Question: at which share of Sr replaced by Ba does the band gap of Sr2ZrO4 (I4/mmm) reach 4.154 eV, within 0.006 eV? We answer it with calculations using mBJ in VASP 6.6.1. Structure relaxation was done separately, with r2SCAN. The available settings are 0, 25, 50, 75 and 100 %. There are no runs at any other setting.

The first calculation, at 25 %, yields 4.123 eV. That is too low, and one run does not tell us which way to go. So a second run at 75 %: it gives 4.078 eV. Wrong direction. We go to 0 %, on the other side, and get 4.152 eV. That is close enough to 4.154 eV, within the tolerance, so the search ends after three runs.

All runs so far, in the sequence in which they were made, are collected below.

```
share replaced (%),band gap (eV)
25,4.123
75,4.078
0,4.152
```